Our question is this: which pressure brings the mean nearest-neighbour distance of Ga3InSe3S (P3m1) to 2.4539 Å, to within 0.0020 Å? To find out, we run calculations with r2SCAN+D3(BJ) in VASP 6.6.1. The available settings are 0, 1.5, 3, 4.5 and 6 GPa, and runs can only be done at these values.

At 0 GPa, the first calculation gives 2.4677 Å.

Our result is too high, so we need to move the setting. We know that pressure usually brings the atoms closer together. That points us to 3 GPa, which gives 2.4411 Å.

A linear estimate based on the last two runs points to about 1.6 GPa. At 1.5 GPa, the nearest available setting, the result is 2.4537 Å.

We have hit the target of 2.4539 Å closely enough, so no more runs are needed. In total the search took three runs.

The table below lists every run described above, in the order in which it was made.

| pressure (GPa) | mean nearest-neighbour distance (Å) |
|---|---|
| 0 | 2.4677 |
| 3 | 2.4411 |
| 1.5 | 2.4537 |